This section searches 9 crystals that contain arsenic for one with a minimum direct gap of 1.778 eV, to within 0.080 eV. Candidates are calculated one at a time with PBE in CP2K 2026.2. The following table collects the formation energy of every candidate, taken from earlier calculations.

| candidate | structure | formation energy (eV/atom) |
|---|---|---|
| Li2TaAsO6 | R3 | −2.096 |
| GaIn3AsP3 | Pmm2 | −0.291 |
| AlGa2As3 | Cm | −0.392 |
| AlGa2As2P | Imm2 | −0.437 |
| Al4GaIn2As7 | Imm2 | −0.400 |
| NbAsO5 | Cc | −1.668 |
| Al2Ga2InAs5 | R3m | −0.380 |
| Al2GaAsP2 | I-4m2 | −0.527 |
| TaNbAs2O8 | Pm | −1.889 |

For crystals that contain arsenic, it is known from earlier results that the formation energy and the minimum direct gap mostly move in opposite directions: those with a higher formation energy tend to have a smaller minimum direct gap. This served as a guide in choosing.

1. The first calculation is made for TaNbAs2O8 and gives 2.195 eV.
2. With the result too high, NbAsO5 is chosen next for its higher formation energy of −1.668 eV/atom. It gives 1.790 eV.

This crystal is therefore the one that was sought, found after two runs.